Adjustment of the volume per atom of ZrNi (Cmcm) by variation of the biaxial strain in the (001) plane

The question is at which biaxial strain in the (001) plane the volume per atom of ZrNi (Cmcm) reaches 16.429 Å³, within 0.020 Å³. It is answered by r2SCAN calculations in VASP. Only the settings -2.4, -1.6, -0.8 and 0 % can be used for the runs.

The first run is made at 0 %, and 16.535 Å³ is obtained. Because stretching a crystal usually gives it more volume, a value that is too high indicates on which side the next setting should lie. The setting -1.6 % was taken and yielded 16.306 Å³. The last two runs are joined by a straight line, which meets the target at about -0.74 %. The nearest setting, -0.8 %, gives 16.417 Å³. This result is accepted, as it falls within the tolerance of the target. The search required three runs.